The search seeks, among 14 crystals of space group Cmmm, one with a formation energy of −2.455 eV/atom to within 0.100 eV/atom, calculating each candidate in turn with PBEsol in Quantum ESPRESSO.

The mean nearest-neighbour distance of each candidate, known from earlier calculations, is listed below.

```
candidate,mean nearest-neighbour distance (Å)
Sr4TiRuO8,2.094
Ca3Ti2SnO9,2.048
Cr2AlB2,2.010
MgSn3,3.230
IrRu,2.660
Al4Ni3Cu,2.486
NbW,2.769
YTlBr4,2.832
TiTa5C6,2.191
Zr4CN3,2.285
Nb4CN3,2.175
Co2WMo,2.604
Nb3WO8,1.998
NiSi,2.427
```

For crystals of space group Cmmm, earlier results indicate that the formation energy mostly rises with the mean nearest-neighbour distance: a larger mean nearest-neighbour distance usually means a higher formation energy. This informs the selection.

Calculation begins with Cr2AlB2, whose formation energy is −0.506 eV/atom. To lower the result, Nb3WO8, with a smaller mean nearest-neighbour distance of 1.998 Å, is calculated next: −2.440 eV/atom. This meets the target of −2.455 eV/atom within the tolerance, so the crystal is the one looked for.